Matching a target effective electron mass within crystals of space group I-4m2

The search covers 10 crystals of space group I-4m2. The goal is an effective electron mass of 0.80 mₑ within 0.03 mₑ, calculated for each candidate in turn with r2SCAN in VASP 6.6.1. Before these calculations, another method, PBE, relaxed the structures.

For each candidate we already know the band gap from previous calculations, as the table shows.

```
candidate,band gap (eV)
Mg5TeSe4,2.441
Zn4CdTe5,1.443
ScTaO4,3.154
Cd5TeSe4,0.816
Si4SnC5,1.449
ZrHfSiGeO8,5.239
Al2InP2N,0.652
LaScAs2O8,3.910
Al2GaP2N,0.739
Si3GePb4C8,1.023
```

We pick candidates with a simple rule that holds for crystals of space group I-4m2: a larger band gap usually comes with a larger effective electron mass.

The first candidate is Zn4CdTe5, and its effective electron mass comes out as 0.10 mₑ. Since the value falls short of the target, ScTaO4 comes next, with a larger band gap of 3.154 eV. It gives 0.52 mₑ. A straight line through the last two results puts the target at a band gap of about 4.295 eV. Of the candidates left, LaScAs2O8 comes nearest with 3.910 eV, and it gives 0.57 mₑ. The result lies below the target. You move to a larger band gap and pick ZrHfSiGeO8 (5.239 eV), which yields 1.67 mₑ. None of the untried candidates has a band gap between 3.910 eV and 5.239 eV, the range that the results and the search rule point to. The search therefore ends without a match after four runs. The closest value comes from LaScAs2O8: 0.57 mₑ.